The task is to find which of 13 films with (100) faces has an ionisation energy of 8.0 eV, within 0.1 eV. The ionisation energy is calculated for one candidate at a time, with PBE in VASP.

Each candidate has already had its band gap calculated, and these earlier results are summarised below.

```
candidate,crystal structure,film,band gap (eV)
Zn2CdS3(100),Cmc2_1,11.9 Å,2.1
SiO2(100),P4_32_12,7.6 Å,5.5
MgSiO3(100),C2/m,18.9 Å,4.4
Si3GeC2(100),C2,10.2 Å,0.2
Pd2TeSe3(100),P2_1,12.1 Å,0.5
NaAuO2(100),C2/m,6.0 Å,1.1
Mg6SiGeSn(100),Imm2,9.2 Å,0.4
Sr2TiSnO6(100),P4/mbm,11.3 Å,2.3
SiGeO4(100),P-42_1m,8.7 Å,2.8
In3SbAsP(100),Imm2,4.4 Å,1.0
Cd5Te2S3(100),I-4m2,4.4 Å,1.4
In5AsP4(100),Imm2,8.5 Å,1.1
GaPSe4(100),I-4,12.0 Å,1.3
```

Among films with (100) faces, a larger band gap has mostly gone together with a higher ionisation energy in earlier results. This trend, which we apply only within films with (100) faces, guides our choice. The first candidate is In3SbAsP(100), whose ionisation energy comes out at 4.8 eV. As this falls short, the next choice is MgSiO3(100), whose band gap of 4.4 eV is larger, and its result is 7.7 eV. The result is too low, so we pick SiO2(100), which has a larger band gap of 5.5 eV. Its calculation gives 8.0 eV. The search is thus finished after three runs, since this crystal is the one we set out to find.